Among 13 crystals that contain niobium, we look for one with an entropy at 298 K of 30.67 J/(K·mol of atoms), within 0.70 J/(K·mol of atoms), calculating the entropy at 298 K with PBEsol in VASP for one candidate at a time.

We start from the mean nearest-neighbour distance values of the candidates, which earlier calculations have already provided.

```
candidate           mean nearest-neighbour distance (Å)
ZrNb2B6 (R-3m)                                     2.01
NbAlRu2 (Heusler)                                  2.65
ZrNb3C4 (Pm-3m)                                    2.25
TiNbMo2 (Heusler)                                  2.74
NbW2 (I4/mmm)                                      2.75
TaNbB2 (P4/mmm)                                    2.28
NbV3 (Fm-3m)                                       2.64
TaNbP2 (Pc)                                        2.51
Nb2SiAs (P6_3/mmc)                                 2.53
NbAl3 (I4/mmm)                                     2.70
NbN (WC type)                                      2.22
Nb3VFe4Sb4 (P-43m)                                 2.53
NbZn3 (Cu3Au type)                                 2.74
```

Among crystals that contain niobium, a larger mean nearest-neighbour distance has mostly gone together with a higher entropy at 298 K in earlier results. This trend guides which candidate we try next.

For NbAl3, the first candidate, we obtain 22.21 J/(K·mol of atoms). The result falls short of the target, which points to a larger mean nearest-neighbour distance. We therefore take NbW2 (2.75 Å) and obtain 31.10 J/(K·mol of atoms). The result falls within the tolerance, so this is the crystal the search was after.